### Screening crystals that contain palladium by elastic constant C33

The task is to find which of 10 crystals that contain palladium has an elastic constant C33 of 266 GPa, within 7 GPa. The elastic constant C33 is calculated for one candidate at a time with MACE-MPA-0 in MACE. For each candidate, the volume per atom is already available from earlier calculations. The values are as follows.

| candidate | volume per atom (Å³) |
|---|---|
| Pd3RuSi3Ge (R3) | 14.029 |
| Lu4MgZnPd2 (R-3m) | 21.748 |
| FePd3Pt4 (P-4m2) | 15.147 |
| PdGeO2 (P4/mmm) | 12.391 |
| V4Pd5 (I4/mmm) | 14.526 |
| AgAuPd2Sb2 (P3m1) | 19.172 |
| Co4Pd (I4/mmm) | 11.910 |
| NiPdBi2 (P-3m1) | 21.427 |
| Mn3Ni2Pd2 (R3m) | 12.861 |
| Nb3Pd4 (I4/mmm) | 16.645 |

For crystals that contain palladium, earlier results suggest that the elastic constant C33 is mostly lower when the volume per atom is larger. The choice of candidates follows this trend.

The first candidate is FePd3Pt4, and its elastic constant C33 comes out as 281 GPa. The result is above the target. We move to a crystal with a larger volume per atom, Nb3Pd4 at 16.645 Å³, and obtain 262 GPa. This crystal therefore meets the target of 266 GPa, and the search is complete after two runs.